Search among films with (100) faces for a target band gap

The task is to find which of 15 films with (100) faces has a band gap of 4.17 eV, within 0.10 eV. The band gap is calculated for one candidate at a time, with HSE06 in the unnamed code.

The following table gives the mean nearest-neighbour distance of each candidate. The values come from earlier calculations.

| candidate | crystal structure | film | mean nearest-neighbour distance (Å) |
|---|---|---|---|
| Mg2SbN3(100) | Cmc2_1 | 5.1 Å | 1.9803 |
| BeAg2SnS4(100) | I-4 | 14.1 Å | 2.2274 |
| CdHgS2(100) | Pna2_1 | 10.8 Å | 2.4827 |
| ZnCd4Te4Se(100) | I-4m2 | 6.7 Å | 2.6979 |
| Ga2O3(100) | Pbcn | 7.4 Å | 1.8852 |
| Zn4BeTe2Se3(100) | Imm2 | 6.1 Å | 2.4144 |
| Mg2CdSeS2(100) | Cmc2_1 | 12.3 Å | 2.4410 |
| GaAg2BS4(100) | I-4 | 5.5 Å | 2.0918 |
| Sr3SiO(100) | Pnma | 14.1 Å | 2.6390 |
| Cd2SiSnP4(100) | I-4 | 11.5 Å | 2.3597 |
| LaBiTeO2(100) | I4mm | 4.0 Å | 2.3349 |
| ScZrTaO6(100) | P4_2nm | 7.2 Å | 1.9507 |
| Cd4HgTe4Se(100) | Imm2 | 6.8 Å | 2.7273 |
| MgZn2Hg2Te5(100) | I-4m2 | 8.9 Å | 2.6858 |
| Cu2GeSe2S(100) | Cmc2_1 | 11.5 Å | 2.2943 |

Within films with (100) faces, the band gap is mostly smaller where the mean nearest-neighbour distance is larger. This rule from earlier results directs the search.

The first run is for Mg2SbN3(100). It gives 2.43 eV. This result is too low. A crystal with a smaller mean nearest-neighbour distance is therefore next. This is Ga2O3(100), with a mean nearest-neighbour distance of 1.8852 Å. It gives 4.18 eV. The target of 4.17 eV is reached within the tolerance. This crystal is the answer, found after two runs.